Among 13 crystals of space group Ama2, one with a formation energy of 0.10 eV/atom (tolerance 0.02 eV/atom) is sought. Candidates are calculated one by one using PBEsol in VASP 6.6.1. Candidates and their known mean atomic masses:

```
candidate,mean atomic mass (u)
ZnCu2GeTe4,96.94
LiTaAlP3,51.30
Zn2GeSnAs4,77.72
GaCuS2,49.35
CuAgHgSnSe4,100.83
ZnBePb2As4,98.56
NbW3,161.11
LiNbAlP3,36.62
CdAg2SnS4,71.89
Zn2AlCuTe4,91.46
LiVAlP3,29.63
ZnAg2SnTe4,113.78
GaCd2AgO4,58.30
```

For crystals of space group Ama2, earlier results link a higher mean atomic mass to a mostly higher formation energy. The next candidate is chosen on that basis.

The first candidate is LiVAlP3. Its formation energy comes out as -0.26 eV/atom. This is too low, so a crystal with a higher mean atomic mass is next: Zn2GeSnAs4, with 77.72 u. It gives -0.10 eV/atom. The result is too low. ZnBePb2As4, with a higher mean atomic mass (98.56 u), follows and gives 0.03 eV/atom. A straight line through the two latest points meets the target near a mean atomic mass of 109.78 u, so ZnAg2SnTe4 (113.78 u) is chosen. Result: -0.11 eV/atom. Contrary to the guiding rule, ZnAg2SnTe4 is further from the target. Other factors besides mean atomic mass are involved, and the search goes on. Since the result is below target, NbW3 is chosen for its higher mean atomic mass of 161.11 u. It gives 0.09 eV/atom. The search ends here with this crystal. Total: five runs.